We ask at which biaxial strain in the (0001) plane the volume per atom of GaN (wurtzite) reaches 11.211 Å³, within 0.020 Å³. AM05 calculations in VASP 6.6.1 answer this. Calculations are available only at -2.25, -1.5, -0.75 and 0 %.

The first run, at 0 %, gives 11.341 Å³. The value so far is too high. Since stretching a crystal usually gives it more volume, the next run uses -1.5 %. It gives 11.081 Å³. A linear estimate from the last two runs gives about -0.75 %. We run at -0.75 %, the closest setting, and obtain 11.211 Å³. This is within the tolerance of the target, so the search stops.